Here I looked for the pressure that gives In (I4/mmm) a c-axis product of resistivity and mean free path of 7.582 ×10⁻¹⁶ Ω m², allowing a deviation of 0.020 ×10⁻¹⁶ Ω m². All runs used PBE in VASP. One thing to be aware of is that the setting cannot be varied freely. Runs are possible at 0, 1, 2, 3 and 4 GPa and at no other values.

I started at 0 GPa, which gives 7.880 ×10⁻¹⁶ Ω m².

Starting at an extreme setting has a useful consequence here: the value was too high, so every remaining candidate lies on the same side. The next run used 1 GPa and returned 7.742 ×10⁻¹⁶ Ω m².

Drawing a straight line through the last two results puts the target at roughly 2.2 GPa. The closest setting I could use is 2 GPa, and it gives 7.622 ×10⁻¹⁶ Ω m².

This is closer, but still short of the target. So I went on to 4 GPa, which gives 7.480 ×10⁻¹⁶ Ω m².

A linear estimate from the last two runs suggests 2.6 GPa. I ran the nearest available setting, 3 GPa, and got 7.509 ×10⁻¹⁶ Ω m².

No setting hits the target. The results for 2 GPa and 3 GPa, which are neighbours in the range, bracket 7.582 ×10⁻¹⁶ Ω m², but neither is within the tolerance. The closer of the two is 2 GPa, at 7.622 ×10⁻¹⁶ Ω m². A straight line between them reaches 7.582 ×10⁻¹⁶ Ω m² at about 2.4 GPa.